Which of these 11 films that contain strontium has a surface energy of 0.969 J/m², within 0.020 J/m²? To find out, I calculate the surface energy for one candidate at a time with PBE in GPAW.

For reference, these are the mean nearest-neighbour distances of the candidates, known from earlier calculations:

| candidate | crystal structure | film | mean nearest-neighbour distance (Å) |
|---|---|---|---|
| Sr2ZnPdSi6(010) | Cm | 8.8 Å | 2.599 |
| SrGe2(11-20) | CdI2 type | 6.3 Å | 2.848 |
| SrCa2MgPb2(100) | Pmn2_1 | 7.6 Å | 3.092 |
| SrMgTeSe(11-20) | R3m | 6.5 Å | 2.748 |
| SrSi(001) | Cmcm | 10.1 Å | 2.836 |
| Sr2HfO4(010) | Pbam | 10.3 Å | 2.191 |
| SrPd2As2(100) | P4/nmm | 6.7 Å | 2.664 |
| SrNi2Ge2(100) | I4/mmm | 8.4 Å | 2.489 |
| SrTe(110) | rock salt | 4.8 Å | 3.176 |
| SrNi2As2(101) | I4/mmm | 11.6 Å | 2.492 |
| SrCa(110) | P4/mmm | 14.4 Å | 4.015 |

The choice was guided by earlier results for films that contain strontium, where those with a larger mean nearest-neighbour distance mostly had a lower surface energy. The first candidate was SrGe2(11-20), with a surface energy of 0.597 J/m². Since the result is below the target, I moved to a smaller mean nearest-neighbour distance and took Sr2HfO4(010) (2.191 Å), which gave 1.090 J/m². A linear estimate from the last two results points to a mean nearest-neighbour distance of about 2.352 Å. I took SrNi2Ge2(100), the nearest of those left with 2.489 Å, and got 0.968 J/m². That matches the target of 0.969 J/m² within the tolerance, so this is the crystal I was looking for. It took three runs to find it.